At which biaxial strain in the (001) plane does WMoSi4 (P2) reach a density of 8.36 g/cm³, within 0.03 g/cm³? This is answered with PBEsol calculations in Quantum ESPRESSO. Only the settings -3, -1.5, 0, +1.5 and +3 % are available for calculation.

The search starts at 0 %, which gives 8.19 g/cm³. The search has so far given a value that is too low. We used the fact that stretching a crystal usually lowers its density to choose the next setting. That setting is -1.5 %. The result is 8.36 g/cm³. With 8.36 g/cm³, the run at -1.5 % meets the target of 8.36 g/cm³. The search used two runs.